For LiNbO3 (R3c), which pressure brings the shear modulus to 77.9 GPa, within 0.8 GPa? We calculate it with PBEsol, using VASP. The available runs are at 0, 4, 8 and 16 GPa only.

The first run, at 0 GPa, gives 67.2 GPa.

The first run used a setting at the end of the range. Its result was too low. Only settings on one side remain. The next run uses 4 GPa. It gives 73.7 GPa.

From the last two runs, a straight line gives about 6.6 GPa. Closest available is 8 GPa, which gives 78.0 GPa.

That lands within the tolerance around the target 77.9 GPa, and we stop.

For reference, the table collects all runs from above in the order they were carried out.

| pressure (GPa) | shear modulus (GPa) |
|---|---|
| 0 | 67.2 |
| 4 | 73.7 |
| 8 | 78.0 |